# Finding the share of Ba replaced by Sr that gives BaO (NiAs type) a target lattice parameter a

At what share of Ba replaced by Sr does the lattice parameter a of BaO (NiAs type) come to 3.5989 Å, within 0.0090 Å? To find out, we ran rigid-ion Morse calculations in LAMMPS at several settings. Runs are only possible at the following settings: 0, 33.3, 66.7, 83.3 and 100 %.

At 0 %, the first calculation yields 3.7731 Å. The first run used the setting at the very end of the range, and its result came out too high. That leaves only the settings on one side of it, so the next run used 66.7 %, which gave 3.6205 Å. The linear estimate from the last two runs is about 76 %. The closest setting we can use is 83.3 %, which yields 3.5758 Å. We have to stop here without a match. The settings 66.7 % and 83.3 % sit next to each other, and their results bracket the target of 3.5989 Å, but both miss it by more than the tolerance allows. The better one is 66.7 %, at 3.6205 Å, and a straight line between them crosses the target near 75 %.